This section searches 14 crystals that contain barium for one with a band gap of 1.160 eV within 0.100 eV. Each candidate's band gap is calculated in turn with HSE03, using VASP 6.6.1. Prior to these calculations, all structures had been relaxed using PBE. The candidates, with their previously known mean atomic masses, are these:

| candidate | mean atomic mass (u) |
|---|---|
| BaSrTi2O6 (R3m) | 41.7 |
| BaSrZr2O6 (Pmm2) | 50.3 |
| Ba2TiSnO6 (Fm-3m) | 53.7 |
| Ba3BiN (P6_3/mmc) | 127.0 |
| Ba3SbN (P6_3/mmc) | 109.6 |
| Ba2TaRuO6 (P4/mmm) | 65.3 |
| Ba2TiPbO6 (Fm-3m) | 62.6 |
| BaMoGeO6 (P312) | 44.7 |
| BaSnO2 (P4mm) | 72.0 |
| BaSnO3 (cubic perovskite) | 60.8 |
| Ba2ZrTiO6 (Fm-3m) | 51.0 |
| BaTiO3 (P4mm) | 46.6 |
| BaTiO3 (R3m) | 46.6 |
| Ba2ScTaO6 (P4/mmm) | 59.7 |

In earlier work on crystals that contain barium, those with a higher mean atomic mass were mostly found to have a smaller band gap. Candidates are picked with this in mind.

BaSnO3 is taken first, and its band gap is 1.707 eV.

With the value above the target, a candidate with a higher mean atomic mass is needed, and BaSnO2 (72.0 u) gives 1.412 eV.

The result lies above the target. The next choice, Ba3SbN, has a higher mean atomic mass of 109.6 u and gives 1.208 eV.

This meets the target of 1.160 eV to within tolerance, and the search among the crystals ends.